Here we search 12 crystals of space group Pm-3n for one with a volume per atom of 16.5 Å³, with a tolerance of 0.2 Å³. Each step is a PBE calculation in GPAW for a single candidate. Each candidate's mean atomic mass is known in advance and appears in the table.

<table>
<tr><th>candidate</th><th>mean atomic mass (u)</th></tr>
<tr><td>V3Ge</td><td>56</td></tr>
<tr><td>Ti3Hg</td><td>86</td></tr>
<tr><td>Nb3Pb</td><td>121</td></tr>
<tr><td>Nb3Sn</td><td>99</td></tr>
<tr><td>Nb3Au</td><td>119</td></tr>
<tr><td>W</td><td>184</td></tr>
<tr><td>Nb3Si</td><td>77</td></tr>
<tr><td>Nb3Ge</td><td>88</td></tr>
<tr><td>AgMo3</td><td>99</td></tr>
<tr><td>V3As</td><td>57</td></tr>
<tr><td>Nb3Os</td><td>117</td></tr>
<tr><td>Ta3Sn</td><td>165</td></tr>
</table>

Earlier results for crystals of space group Pm-3n show that those with a higher mean atomic mass mostly have a larger volume per atom. We can use this to guide our choice.

The first candidate is V3As, and its volume per atom comes out as 13.3 Å³.

Since the value falls short, we look for a higher mean atomic mass. Nb3Pb has 121 u, and its result is 19.3 Å³.

A linear estimate from the last two results suggests a mean atomic mass of about 91 u. Among the crystals still left, Nb3Ge is nearest, at 88 u. Its result is 17.1 Å³.

From a linear estimate through the last two points, the target lay near a mean atomic mass of 79 u. The nearest candidate left was Nb3Si, with 77 u. Its result was 16.7 Å³.

This crystal matches the target closely enough, and the search is complete.